Target: a density of 4.092 g/cm³ for TiSiO4 (Cmmm), to within 0.006 g/cm³, by varying the biaxial strain in the (001) plane. Calculations were done with PET-OMat-S in UPET. Only -1, -0.5, 0, +0.5 and +1 % can be used as settings for the runs.

A first calculation at 0 % yields 4.137 g/cm³.
Because stretching a crystal usually lowers its density, a result that is too high calls for a move towards +0.5 %. That run gives 4.108 g/cm³.
From the last two runs, a linear estimate gives roughly +0.78 %. The run at +1 %, the closest available, yields 4.078 g/cm³.
Neither +0.5 % nor +1 % gets within the tolerance of the target, although 4.092 g/cm³ lies between their results and the two settings are neighbours. The nearer is +1 %, giving 4.078 g/cm³. Interpolating linearly gives about +0.77 %.

All runs are collected in the following table, in the order in which they were performed.

<table>
<tr><th>strain (%)</th><th>density (g/cm³)</th></tr>
<tr><td>0</td><td>4.137</td></tr>
<tr><td>0.5</td><td>4.108</td></tr>
<tr><td>1</td><td>4.078</td></tr>
</table>